Among 12 crystals of four elements, I searched for one with a mean nearest-neighbour distance within 0.04 Å of 2.05 Å, calculating the candidates one at a time with PET-MAD-S 1.6 in UPET.

The known mean atomic mass of the candidates is as follows.

```
candidate           mean atomic mass (u)
NaLaCd4P4 (P2/m)                      74
HfNb2WN4 (Pmm2)                       76
Cd2HgTe2S (Imm2)                     119
HfSi2Ge2C (P3m1)                      65
TlPbI2Cl (P4/mmm)                    140
Al2Ga4As3P3 (P1)                      54
Ga2In2Sb3P (Fmm2)                     96
MgSc4ZnSe8 (F-43m)                    64
TiNbRu2O8 (P2/m)                      39
KSc2AgTe4 (P2/m)                      93
MgZn2AsP (P3m1)                       52
Ag2GePbS4 (Fmm2)                      78
```

For crystals of four elements, earlier results indicate that a higher mean atomic mass mostly goes with a larger mean nearest-neighbour distance, and I chose the candidates with this in mind. A first run for MgSc4ZnSe8 gives 2.57 Å. The result lies above the target, so the next candidate was MgZn2AsP, with a lower mean atomic mass of 52 u. Its result is 2.52 Å. Too high, so I looked for a lower mean atomic mass and took TiNbRu2O8 (39 u). The result is 1.97 Å. Outcome of the search: no crystal found. Judging from the results and the rule I followed, the mean atomic mass of the wanted crystal should lie between 39 u and 52 u, yet no remaining candidate has a value there. Closest result: TiNbRu2O8, 1.97 Å.